**Finding the pressure that gives NaZnCO3F (P-6m2) a desired minimum direct gap**

We next determine the pressure that gives NaZnCO3F (P-6m2) a minimum direct gap of 6.22 eV, within 0.01 eV, through a series of mBJ calculations in VASP. We used structures that had previously been relaxed with r2SCAN. Runs are available at 0, 2, 4 and 6 GPa and at no other settings.

The first run, at 0 GPa, gives 6.02 eV. Because the first run was already at a limit of the range and came out too low, the remaining choices all fall on one side. 2 GPa was next in line and produced 6.12 eV. The linear estimate based on the last two runs is about 4.0 GPa. Running at 4 GPa, the nearest setting on offer, gives 6.22 eV. This is within the tolerance of the target value, so the search ends here after three runs.